## A target minimum direct gap among crystals that contain selenium

The question here is which of 11 crystals that contain selenium has a minimum direct gap of 2.4 eV, within 0.1 eV. We calculate the minimum direct gap for one candidate at a time, using HSE06+D3 in VASP 6.6.1. From earlier calculations, the volume per atom of each candidate is already known. The values are listed below.

| candidate | structure | volume per atom (Å³) |
|---|---|---|
| MgAl2Se4 | R-3m | 24.1 |
| Sb2Te2Se | C2/m | 30.5 |
| MgPSe3 | R-3 | 24.2 |
| ZrSe2 | R-3m | 26.7 |
| GaSe | R-3m | 25.2 |
| Al2Se5 | C2/m | 25.7 |
| Bi2Te2Se | R-3m | 32.6 |
| Al2SeS | Cm | 25.5 |
| InBiSe3 | R3m | 27.3 |
| Mg2Al2Se5 | P-3m1 | 23.2 |
| Sb2TeSe2 | R3m | 28.5 |

In crystals that contain selenium, as earlier results show, the minimum direct gap mostly decreases as the volume per atom becomes larger. This served as our guide in the search. Our first candidate, Sb2Te2Se, gives a minimum direct gap of 0.4 eV. Since the value is too low, the next choice is MgPSe3, with a smaller volume per atom of 24.2 Å³. Its result is 3.1 eV. A straight-line estimate through the latest two results gives a volume per atom of about 25.8 Å³. Of the candidates not yet calculated, Al2Se5 lies nearest, at 25.7 Å³, and yields 2.4 eV. This crystal is the one the search was after. Finding it took three runs in total.